## Search among crystals of space group Pmm2 for a crystal with a given maximum zone-centre phonon frequency without LO shift

Among 11 crystals of space group Pmm2, a crystal with a maximum zone-centre phonon frequency without LO shift of 336 cm⁻¹, within 10 cm⁻¹, was sought. Candidates were calculated one after another using LDA in GPAW. The following values of volume per atom, one per candidate, came from earlier calculations.

| candidate | volume per atom (Å³) |
|---|---|
| CdSnTeSe | 26.4 |
| SiGeSn2 | 26.8 |
| Al4AsP3 | 20.6 |
| SiGe | 20.9 |
| MgZn2CdO4 | 12.2 |
| ZnCdTeSe | 26.7 |
| GaTlAsP | 24.2 |
| In4AsP3 | 25.2 |
| AlGaSbP | 23.8 |
| Cd3HgTe2Se2 | 29.9 |
| Si2GeSn | 23.4 |

In earlier results for crystals of space group Pmm2, a lower maximum zone-centre phonon frequency without LO shift was mostly found where the volume per atom was larger. This trend guided the search.

Starting with CdSnTeSe, the result was 138 cm⁻¹. Since the last result fell short of the target, Al4AsP3 was tried next, as its volume per atom of 20.6 Å³ was smaller. It gave 441 cm⁻¹. A straight line through the last two results put the target at a volume per atom of about 22.6 Å³. Of the remaining candidates, Si2GeSn came nearest, with 23.4 Å³, and it gave 454 cm⁻¹. Against the rule of thumb, the value for Si2GeSn lay further from the target, so volume per atom was not all that counted. More candidates followed. Being too high, the value called for a crystal with a larger volume per atom. In4AsP3, at 25.2 Å³, was chosen and gave 336 cm⁻¹. This crystal was within the tolerance of the target, and the search ended after four runs.